Finding a crystal with a given c-axis product of resistivity and mean free path among crystals of space group P4/mmm that contain palladium

Which of 9 crystals of space group P4/mmm that contain palladium has a c-axis product of resistivity and mean free path of 6.915 ×10⁻¹⁶ Ω m², within 0.500 ×10⁻¹⁶ Ω m²? The c-axis product of resistivity and mean free path is calculated for one candidate at a time with PBEsol in VASP.

Before choosing, we collect what is already known. Earlier calculations provide the volume per atom for each candidate:

| candidate | volume per atom (Å³) |
|---|---|
| BaPd2P2 | 19.93 |
| FePd | 13.06 |
| InAuPd2 | 16.24 |
| PdRu | 13.89 |
| In4AuPd | 22.30 |
| BaPd2Bi2 | 26.63 |
| In4NiPd | 20.32 |
| FeCo2Pd | 11.80 |
| AlCuPd2 | 13.41 |

Earlier results for crystals of space group P4/mmm that contain palladium show that those with a larger volume per atom mostly have a larger c-axis product of resistivity and mean free path. This rule guides the choice of the next candidate.

The first calculation is for FePd and gives 9.190 ×10⁻¹⁶ Ω m². The result is above the target. The next choice is a crystal with a smaller volume per atom: FeCo2Pd, at 11.80 Å³. It gives 6.683 ×10⁻¹⁶ Ω m². This matches the target of 6.915 ×10⁻¹⁶ Ω m² within the tolerance, so this crystal is the one we are looking for.